Which of 12 crystals with the hcp structure has a maximum zone-centre phonon frequency without LO shift of 152.07 cm⁻¹, to within 6.00 cm⁻¹? To answer this, the maximum zone-centre phonon frequency without LO shift is calculated for individual candidates in turn, using SevenNet-0 in SevenNet 0.13.0.

The following table summarises the volume per atom of the candidates, taken from earlier calculations.

| candidate | volume per atom (Å³) |
|---|---|
| Fe | 10.254 |
| Ag | 18.093 |
| Pt | 15.736 |
| Ir | 14.579 |
| Ru | 13.951 |
| Hf | 22.488 |
| Ta | 18.794 |
| Ti | 17.409 |
| Cu | 11.801 |
| Al | 16.457 |
| Rh | 14.266 |
| Nb | 18.973 |

Among crystals with the hcp structure, a larger volume per atom has in earlier results mostly gone with a lower maximum zone-centre phonon frequency without LO shift. The choice of candidates is guided accordingly.

Starting with Fe, the calculation yields a maximum zone-centre phonon frequency without LO shift of 217.47 cm⁻¹.

Since the result exceeds the target, the next candidate should have a larger volume per atom. This is Rh (14.266 Å³), which gives 212.27 cm⁻¹.

With the result too high, a candidate with a larger volume per atom is selected, namely Ag at 18.093 Å³. It yields 154.84 cm⁻¹.

This is the crystal in question, and no further candidates are examined.